# PbSe (rock salt): solving for the share of Pb replaced by Cd that yields a given density

Goal of this workflow: a density of 7.318 g/cm³ (within 0.050 g/cm³) for PbSe (rock salt), reached by adjusting the share of Pb replaced by Cd. Each run is a PBEsol calculation in CP2K 2026.2. You can choose from 0, 25, 50, 75 and 100 %. Other settings cannot be run.

We start at 0 % and get 8.042 g/cm³. With the first run at the end of the range already too high, every remaining candidate lies on one side. The workflow picks 50 % and obtains 7.565 g/cm³. Drawing a straight line through the last two points puts the target near 76 %. We run at 75 %, the closest setting we can use, and get 7.326 g/cm³. The result falls within the tolerance, which completes the search.